## Tuning the volume per atom of Ta5Nb5Si6 (I-4) by biaxial strain in the (001) plane

The aim was to find the biaxial strain in the (001) plane at which the volume per atom of Ta5Nb5Si6 (I-4) came to 16.267 Å³, within 0.030 Å³. The runs used PBE in VASP. Only a fixed set of settings was available for the simulations: 0, +0.8, +1.6 and +2.4 %.

A first calculation at +1.6 % yielded 16.443 Å³.

The value so far was too high. Since stretching a crystal usually gives it more volume, the next run used +0.8 %, which gave 16.276 Å³. This matched 16.267 Å³ closely enough, and the search was complete.